We search 13 crystals of three elements for one with a band gap of 4.6 eV, allowing 0.1 eV either way. Each candidate is calculated on its own, with PBE+D3(BJ) in Quantum ESPRESSO 7.5. The table below lists the formation energy for each candidate, taken from earlier calculations.

```
candidate         structure  formation energy (eV/atom)
ZnHg2Te3                 C2                     -0.1348
SiSnC2                I-42d                      0.2332
Sr3BiP                P-6m2                     -0.7362
RbPbBr3    cubic perovskite                     -1.4384
Bi3Te2Se              P-3m1                     -0.2240
MgSiN2                P-6m2                      0.3927
InAuI4                P-3m1                     -0.4551
MgSn5O6                  Pm                     -1.4652
B2PN                   Cmm2                     -0.2345
AlB3Sb4               P-6m2                      0.9983
LiAlSe2                R-3m                     -1.0555
AlInSe2                  Cm                     -0.5254
Mg2BrCl3               P3m1                     -1.9380
```

Earlier results for crystals of three elements show that those with a higher formation energy mostly have a smaller band gap. We use this to guide our choice. We start with LiAlSe2. Its band gap comes out as 1.5 eV. That is too low, so next we try a crystal with a lower formation energy: Mg2BrCl3, whose formation energy is -1.9380 eV/atom. It gives 4.6 eV. This crystal matches the target of 4.6 eV, so we are done after two runs.